### Selecting a crystal from crystals that contain cobalt by its density

This section asks which of 12 crystals that contain cobalt reaches a density of 11.45 g/cm³, to within 0.30 g/cm³. Candidates are calculated one by one with PBE in VASP.

The candidates and their known mean atomic masses are listed below.

```
candidate            mean atomic mass (u)
VCo2Si6 (P-3m1)                     37.48
AlCo2W (Heusler)                    82.17
Co6AgIr (P-6m2)                     81.71
Co2WTeO8 (P2)                       46.44
ScCoSi (Fmmm)                       43.99
Ti3Co2Mo (Fmm2)                     59.57
CoRu2W (P4/mmm)                    111.23
BaCo2CO (Fmmm)                      56.64
CoPtRu2Si4 (Pm)                     71.06
AlGaFe4Co6 (I4/mmm)                 56.14
CoReP (Pnma)                        92.04
CoAuSn2 (R3)                       123.33
```

Earlier results for crystals that contain cobalt show that those with a higher mean atomic mass mostly have a higher density. This guides the choice of candidates.

1. The first calculation is for CoRu2W. It yields a density of 13.70 g/cm³.
2. Since the result lies above the target, a crystal with a lower mean atomic mass is taken next: AlCo2W, at 82.17 u, which gives 10.78 g/cm³.
3. Line through the last two results: mean atomic mass ≈ 88.84 u. Nearest candidate left is CoReP at 92.04 u. It gives 12.81 g/cm³.

The search closes here without a result. The rule that guided it, applied to the values obtained, calls for a mean atomic mass from 82.17 u to 92.04 u. No untried candidate lies in that range. Of the crystals computed, AlCo2W came closest, with 10.78 g/cm³.